The density of states near the Fermi level of crystals that contain titanium: a screening study

PBEsol calculations in the unnamed code, done one candidate at a time, are used to find which of 12 crystals that contain titanium has a density of states near the Fermi level within 0.03 states/eV per atom of 0.80 states/eV per atom. Earlier calculations provide the volume per atom of all candidates, listed here.

```
candidate    structure  volume per atom (Å³)
HfTiWC3           P3m1                10.716
Ti3InC           Pm-3m                14.806
TiW2CN2             Cm                 9.889
Ti2Pt2Si3Ge         Pm                15.154
Ti2NiIrSi4          Pm                13.529
TiWC2             R-3m                10.009
TiTaRhRu          P4mm                14.861
TiSiC             Cmmm                11.530
TiTaNb2C4         P4mm                10.749
Zr2TiPdSi4          Pm                15.834
TiW2CN2           Amm2                 9.992
Ti2TaBi         P4/mmm                18.354
```

For crystals that contain titanium, earlier results suggest that the density of states near the Fermi level is mostly higher where the volume per atom is larger. We use this as a guide. First, HfTiWC3 is calculated, with a result of 0.26 states/eV per atom. This is too low, so we move to a crystal with a larger volume per atom: Ti2TaBi, with 18.354 Å³. It gives 0.77 states/eV per atom. The result is within the tolerance, so this is the crystal we were looking for.